The biaxial strain in the (100) plane at which W2MoSi6 (C222) reaches a target density

For W2MoSi6 (C222), we search for the biaxial strain in the (100) plane that gives a density of 8.452 g/cm³ within 0.020 g/cm³. The calculations use PBEsol in VASP 6.6.1. Calculations are possible at -1.2, 0, +1.2 and +2.4 % and at no intermediate or further settings.

We start at 0 % and obtain 8.771 g/cm³.

The current result is too high. It is known that stretching a crystal usually lowers its density. The search accordingly steps to +2.4 %, where the value becomes 8.461 g/cm³. With this value inside the tolerance, no further run is needed.